At which strain along [0001] under uniaxial stress does the density of TaSi7C8 (R3m) reach 4.477 g/cm³, within 0.004 g/cm³? I answer this with PBE calculations in VASP 6.6.1. The workflow only runs at a fixed set of settings, so I can choose among 0, +0.8, +1.6 and +2.4 % and no other values.

At +2.4 %, the first calculation yields 4.394 g/cm³. At this point the result was too low. It is known that stretching a crystal usually lowers its density, so the next run used +1.6 % and gave 4.421 g/cm³.

The straight line through the last two results crosses the target at about -0.06 %. At the nearest setting, 0 %, I get 4.475 g/cm³. With that, the target is met and no further runs are needed.

For reference, here are all the runs from this workflow in the order in which they were carried out.

```
strain (%),density (g/cm³)
2.4,4.394
1.6,4.421
0,4.475
```